Which strain along [001] under uniaxial stress brings the volume per atom of MgSn3O4 (Cm) to 16.223 Å³? We accept results within 0.020 Å³. Each run is done with the unnamed plane-wave code at the PBE+D3(BJ) level. Only the settings -1.2, 0, +1.2 and +2.4 % are available for runs.

The first run, at 0 %, gives 15.957 Å³. So far the result is too low. From physics, stretching a crystal usually gives it more volume. The next setting is chosen on the side this points to. +1.2 % gives 16.099 Å³. From a linear estimate, the target lies at about +2.2 %. We pick +2.4 %, the nearest available setting, and get 16.224 Å³. This matches 16.223 Å³ within the tolerance. No further runs are needed.